This section determines, by PET-OMAD-S calculations in UPET 0.3.1, the strain along [001] under uniaxial stress that brings the transverse strain of PtIr7 (Fmm2) to 0.60 % with a tolerance of 0.09 %. Only the settings -3, -1.5, +1.5 and +3 % are available for these runs.

The first run, at -1.5 %, gives 0.41 %. It is known that a crystal that is stretched in one direction usually shrinks across it. With the present value too low, the search therefore moves to -3 %, which returns 0.86 %. None of the available settings gives a result within tolerance. The nearest is -1.5 %, at 0.41 %. The target, 0.60 %, lies between the results for the neighbouring settings -3 % and -1.5 %, and a straight line between these reaches it at about -2.1 %.